### Dependence of the lattice parameter a of Ba2SrZr3O9 (P-3m1) on the share of Zr replaced by Sn

This section determines the share of Zr replaced by Sn that brings the lattice parameter a of Ba2SrZr3O9 (P-3m1) to 5.92 Å, to within 0.01 Å, using rigid-ion Morse as implemented in LAMMPS. Calculations are available only at the settings 0, 33.3, 66.7 and 100 %.

The search begins at 66.7 %, where the result is 5.85 Å. This is too low. A single run does not show which way the setting should move, so a second run is made at 33.3 %. It gives 5.88 Å. The value moved toward the target without reaching it. Continuing in the same direction, a run at 0 % gives 5.92 Å. The result falls within the tolerance, which ends the search after three runs.

The complete sequence of runs is shown in the table that follows, from first to last.

```
share replaced (%),a (Å)
66.7,5.85
33.3,5.88
0,5.92
```